Target: a formation energy of -0.472 eV/atom, within 0.100 eV/atom. Candidates: 15 crystals of four elements. Method: PBEsol in CP2K 2026.2, one candidate per run.

Previous calculations provide the following mean nearest-neighbour distance for the candidates.

| candidate | structure | mean nearest-neighbour distance (Å) |
|---|---|---|
| Hg5Te2Se2S | R3m | 2.675 |
| Ni3PtSi2Ge2 | Amm2 | 2.397 |
| CoW2Si3Ge3 | I4mm | 2.527 |
| ZnIn2GeO6 | P-6m2 | 1.983 |
| BaPd2AsP | P4mm | 2.641 |
| CoNi2PtSi4 | Pm | 2.296 |
| LaScTa2O8 | Cm | 1.970 |
| ZrMo2CN2 | I4/mmm | 2.133 |
| Al2Ga2Sb3P | Amm2 | 2.542 |
| La2CuAgGe4 | P-4m2 | 2.833 |
| Zn2Si2Sb3As | C2 | 2.503 |
| La2ZrPbO6 | R-3 | 2.197 |
| Si2GeSnO8 | Pm | 1.844 |
| Co2NiPdSi8 | C2/m | 2.308 |
| RbLaSn2O6 | P4/mmm | 2.221 |

The search is guided by earlier results for crystals of four elements, in which a larger mean nearest-neighbour distance mostly came with a higher formation energy.

First, CoW2Si3Ge3 is calculated. Result: -0.075 eV/atom.

Too high. A crystal with a smaller mean nearest-neighbour distance is chosen, Ni3PtSi2Ge2 (2.397 Å), and gives -0.351 eV/atom.

Fitting a straight line to the last two points places the target near a mean nearest-neighbour distance of 2.340 Å. Co2NiPdSi8, with 2.308 Å, is nearest among those left and yields -0.447 eV/atom.

The crystal meets the criterion, so no further candidate is needed. Total: three runs.